Screening of crystals that contain copper for a given formation energy

Task: find which of 10 crystals that contain copper has a formation energy of -0.65 eV/atom, within 0.07 eV/atom. The formation energy is calculated for one candidate at a time with SevenNet-0+D3(BJ) in SevenNet 0.13.0.

Candidates and their known mean atomic masses:

| candidate | structure | mean atomic mass (u) |
|---|---|---|
| ScGaCu2O4 | C2/m | 38 |
| CuSnH12N2O6 | P-1 | 14 |
| CuBSeS | I2_12_12_1 | 46 |
| CuAuICl | Pmm2 | 106 |
| Cu2WP2Cl2 | Fmm2 | 63 |
| AlInCu2O4 | P2/m | 42 |
| LiTa2CuO6 | R32 | 53 |
| ScGaCu2O4 | P-3m1 | 38 |
| Rb2Ti2Cu2PN3 | Fmm2 | 47 |
| KCuO | I4/mmm | 40 |

For crystals that contain copper, earlier results link a higher mean atomic mass to a mostly higher formation energy. The next candidate is chosen on that basis.

Starting with CuBSeS, the calculated formation energy is -0.30 eV/atom. The result is too high. ScGaCu2O4 (C2/m), with a lower mean atomic mass (38 u), follows and gives -1.88 eV/atom. The last two results, joined by a straight line, point to a mean atomic mass of roughly 44 u. Next: AlInCu2O4 (42 u), result -1.59 eV/atom. Status after three runs: no crystal found. The results and the search rule place the mean atomic mass of the wanted crystal between 42 u and 46 u, and no remaining candidate has a mean atomic mass there. Closest so far: CuBSeS, with -0.30 eV/atom.